Using CP2K with PBE, we search for the biaxial strain in the (010) plane at which the volume per atom of TiTa (Cmmm) equals 17.765 Å³, allowing 0.020 Å³. Runs can be performed at -1, -0.5, 0, +0.5 and +1 %, but not at any intermediate setting.

At 0 %, the first result is 17.682 Å³. Because stretching a crystal usually gives it more volume, a value that is too low points toward +0.5 %. That run gives 17.760 Å³. That result meets the target of 17.765 Å³ within the tolerance, and we stop after two runs.